Among 13 crystals of three elements, a crystal is sought whose elastic constant C33 is 434 GPa ± 20 GPa. Candidates are calculated one by one with SevenNet-l3i5 in SevenNet.

Earlier calculations give the following values of mean nearest-neighbour distance for the candidates.

| candidate | structure | mean nearest-neighbour distance (Å) |
|---|---|---|
| ZrSiC2 | P6_3mc | 1.9935 |
| ZrAlN2 | P-3m1 | 2.1768 |
| MgMn2Te3 | P-3m1 | 2.9148 |
| HfCrN2 | P4/mmm | 2.1878 |
| Ge3Sn3As8 | R3 | 2.5607 |
| NbTeF2 | P4/mmm | 2.2383 |
| CoPd3Si4 | P4mm | 2.4075 |
| GaCu2Bi | P-6m2 | 2.5496 |
| Al2TeC | R3m | 2.1287 |
| In2SbAs | P3m1 | 2.7285 |
| CuAg2Mo2 | I4mm | 2.6918 |
| CoIrRu | P3m1 | 2.6331 |
| PdPtGe | P-62m | 2.5385 |

Among crystals of three elements, a larger mean nearest-neighbour distance has in earlier results mostly gone with a lower elastic constant C33. The choice of candidates follows this rule. The first candidate is In2SbAs, with an elastic constant C33 of 67 GPa. The result falls short of the target. The next candidate has a smaller mean nearest-neighbour distance: ZrAlN2 (2.1768 Å), giving 635 GPa. From a straight line through the two latest results, the mean nearest-neighbour distance sought is about 2.3720 Å, so CoPd3Si4, whose mean nearest-neighbour distance of 2.4075 Å is nearest among those remaining, is calculated next. It gives 241 GPa. A linear estimate gives about 2.2945 Å for the mean nearest-neighbour distance required. Among the candidates not yet calculated, NbTeF2 is closest at 2.2383 Å. Its result is 253 GPa. Too low. Next: HfCrN2, with a smaller mean nearest-neighbour distance (2.1878 Å). Result: 447 GPa. The tolerance is met, and this crystal is the one looked for. The search took five runs.